Selection from films that contain lanthanum by ionisation energy

Using PBE in VASP 6.6.1, we calculate the ionisation energy of 12 films that contain lanthanum in sequence until one reaches 3.84 eV within 0.10 eV.

For each candidate, the band gap is known from earlier calculations and is listed below.

| candidate | crystal structure | film | band gap (eV) |
|---|---|---|---|
| Na2La2Sb2O(100) | Imm2 | 4.7 Å | 1.058 |
| La2I3Cl3(0001) | – | 9 Å, I at the surface | 2.196 |
| CsLaNF(11-20) | R3m | 7.7 Å | 0.721 |
| LaOF(110) | half-Heusler | 10.2 Å | 3.655 |
| SrLaI4(001) | C2/c | 6.2 Å | 0.370 |
| LaSO(110) | Cmce | 8.2 Å | 1.950 |
| LaB5C(110) | P4mm | 5.9 Å | 0.280 |
| BaLaGaO4(100) | I4mm | 6.0 Å | 1.197 |
| La4S3N2(100) | Pnnm | 13.6 Å | 0.451 |
| KLaTi2O6(100) | I-42m | 5.5 Å | 3.010 |
| RbKLa2Te4(010) | C2/m | 4.7 Å | 2.367 |
| LaAlO3(11-20) | R-3c | 5.4 Å | 3.554 |

For films that contain lanthanum, a higher ionisation energy has mostly been found together with a larger band gap, and the selection relies on this.

The search begins with SrLaI4(001). Its calculated ionisation energy is 2.96 eV.

This is too low, so a crystal with a larger band gap follows: BaLaGaO4(100), with 1.197 eV. It gives 3.93 eV.

This crystal meets the target of 3.84 eV within the tolerance, so the search stops here.